We search among 10 crystals that contain lead for a crystal with an effective hole mass of 1.517 mₑ, within 0.070 mₑ. We calculate the effective hole mass for one candidate at a time with r2SCAN in the unnamed plane-wave code. Earlier calculations provide the band gap of each candidate, listed in the following table.

| candidate | band gap (eV) |
|---|---|
| MgSn2Pb3Te6 (C2/m) | 0.773 |
| Ca3PbF8 (Pm-3m) | 5.500 |
| ZnPbS2 (P-4m2) | 0.902 |
| ZrTiPb2O6 (I4/m) | 2.468 |
| Cs2Pb2O3 (R-3m) | 1.636 |
| CdPbTe2 (Pmc2_1) | 1.097 |
| ScVPb2O6 (Amm2) | 2.316 |
| CsRb3Pb4Br12 (Pm) | 3.230 |
| SrPbO3 (P6_3mc) | 1.878 |
| Zn2Pb3Te4Se (C2/m) | 0.538 |

The choice follows a trend from earlier results: among crystals that contain lead, a larger band gap mostly comes with a larger effective hole mass.

The search begins with MgSn2Pb3Te6, which yields 0.127 mₑ. This is too low, so we turn to a crystal with a larger band gap: CsRb3Pb4Br12, with a band gap of 3.230 eV, gives 1.512 mₑ. With this result inside the tolerance, the search identifies this crystal and concludes after two runs.